At which share of Na replaced by Li does NaBr (rock salt) reach a band gap of 6.784 eV, within 0.030 eV? We answer this with G0W0@PBEsol calculations in VASP. Geometries were relaxed with PBEsol before the runs reported here. Any run has to use one of 0, 50, 75 and 100 %.

At 75 %, the first result is 6.962 eV. The value is above the target. With only one point, the direction is unclear, so we try 100 % and get 7.230 eV. The linear estimate from the last two runs is about 58 %. At 50 %, the nearest setting available, the result is 6.793 eV. That is close enough to the target of 6.784 eV, and the search stops here.

Each of the runs just described is listed below, in the order in which it was made.

```
share replaced (%)	band gap (eV)
75	6.962
100	7.230
50	6.793
```